We search 11 crystals that contain magnesium for a formation energy of -2.12 eV/atom, within 0.08 eV/atom, calculating one candidate at a time with PBE in VASP.

The table lists the mean nearest-neighbour distance of every candidate, taken from earlier calculations.

| candidate | structure | mean nearest-neighbour distance (Å) |
|---|---|---|
| Mg5Cu2O7 | I4/mmm | 2.10 |
| MgAg4Sn | F-43m | 2.93 |
| Mg2ZnCdAgAu | P-6m2 | 2.77 |
| MgCdCu2O4 | Pm | 2.00 |
| YMgGaO4 | I4mm | 1.94 |
| MgGeN2 | P-6m2 | 2.04 |
| Mg2Zn3O5 | R3m | 1.99 |
| Mg3Pb3Se4S2 | P4mm | 2.73 |
| Mg2ZnCdTe4 | Cm | 2.76 |
| Mg2ScTaS6 | Fm-3m | 2.61 |
| MgAl2C2 | P-3m1 | 2.11 |

Earlier results for crystals that contain magnesium show that those with a larger mean nearest-neighbour distance mostly have a higher formation energy. We use this to guide the choice. The first candidate is YMgGaO4. It gives -2.43 eV/atom. The value is too low. Next comes Mg5Cu2O7, whose mean nearest-neighbour distance of 2.10 Å is larger, and it gives -2.07 eV/atom. With this crystal the search is complete after two runs, since it is the one we are looking for.